Picking out one of the crystals of space group Cm by its formation energy

The task is to pick, from 13 crystals of space group Cm, one with a formation energy of -0.4814 eV/atom, allowing 0.0300 eV/atom either way. The formation energy of each candidate is calculated with PBE+D3(BJ) in the unnamed plane-wave code, one at a time.

The table below lists the volume per atom for each candidate, taken from earlier calculations.

| candidate | volume per atom (Å³) |
|---|---|
| AlGaIn2TeSe3 | 28.199 |
| HfSn2SeS5 | 23.063 |
| W4S3O5 | 14.473 |
| NbFeSe4 | 19.617 |
| In8Se7S | 28.916 |
| WSeS | 18.712 |
| NbWTe4 | 24.718 |
| Bi5SbTe8Se | 32.722 |
| NbWS4 | 17.810 |
| Ga6TeSe3S2 | 24.427 |
| ReMoSe4 | 19.554 |
| NbWSe4 | 20.241 |
| NbMoS4 | 17.671 |

Our choice was guided by earlier results for crystals of space group Cm, which show that those with a larger volume per atom mostly also have a higher formation energy. Our first choice is WSeS, with a calculated formation energy of -0.7568 eV/atom. That is too low. The next candidate should have a larger volume per atom, so we choose HfSn2SeS5, with 23.063 Å³, and obtain -0.8337 eV/atom. The result for HfSn2SeS5 does not fit the rule of thumb, since it lies further from the target than before. More than the volume per atom must play a part, so we keep searching. We need to bring the value up, so the next crystal should have a larger volume per atom. We pick AlGaIn2TeSe3 (28.199 Å³) and get -0.4584 eV/atom. This crystal is therefore the one we set out to find, with -0.4814 eV/atom as the target, and no further candidates needed checking.